# Search over pressure for a target minimum direct gap in Mg3ZnO4 (Pm-3m)

This section describes a search for the pressure that brings the minimum direct gap of Mg3ZnO4 (Pm-3m) to 6.178 eV, within a tolerance of 0.050 eV. All runs used HSE06@PBE in GPAW 26.7.0. The crystal structures used here had been relaxed beforehand with PBEsol. Runs could be performed only at 0, 5, 10, 15 and 20 GPa.

Starting at 10 GPa, we obtain 5.710 eV. This is too low, and a single run does not show in which direction to move, so a second run was made at 5 GPa. It gives 5.452 eV. Fitting a straight line to the last two points gives an estimate of about 19.1 GPa. The next run is at the nearest available setting, 20 GPa, and gives 6.167 eV. This value is close enough to the target of 6.178 eV, and no further runs are needed.